### Finding the thickness of a film with (11-20) faces that gives AlBN2 (P3m1) a chosen electron affinity

The question is which thickness of a film with (11-20) faces gives AlBN2 (P3m1) an electron affinity of 2.618 eV, with a tolerance of 0.030 eV. Runs with MS2 in VASP settle it. Before these calculations, we relax the crystal structures with PBEsol. The calculations cover only the settings 4.3, 5.7, 7.1 and 8.6 Å.

A first calculation at 7.1 Å returns 2.342 eV.

We are below the target but cannot yet tell which way to move, so we calculate at 4.3 Å as well. This gives 2.836 eV.

The runs at 4.3 Å and 7.1 Å lie on either side of the target, so 5.7 Å, between them, comes next. It returns 2.603 eV.

Here the result reaches the target of 2.618 eV within the tolerance, and the search ends.